### Finding the pressure that gives MgZn2SnO4 (C2/m) a target minimum direct gap

This page tracks a search for the pressure that brings the minimum direct gap of MgZn2SnO4 (C2/m) to 1.660 eV within 0.040 eV, with each run done in GPAW at the HSE06@PBE level. These calculations start from structures that had already been relaxed with r2SCAN. The settings open to us are 0, 4, 8 and 12 GPa, and no runs are possible in between.

A first run at 0 GPa comes out at 2.242 eV. The first run used the setting at the very end of the range, and its result came out too high. That leaves only the settings on one side of it, so the next run used 4 GPa, which gave 2.026 eV. Fitting a straight line through the two most recent results gives about 10.8 GPa, and the nearest setting, 12 GPa, yields 1.494 eV. The linear estimate from the last two runs is about 9.5 GPa. The closest setting we can use is 8 GPa, which yields 1.681 eV. That is close enough to the target of 1.660 eV, and no further runs are needed.

The table below lists every run described above, in the order they were carried out.

```
pressure (GPa)  minimum direct gap (eV)
0                                 2.242
4                                 2.026
12                                1.494
8                                 1.681
```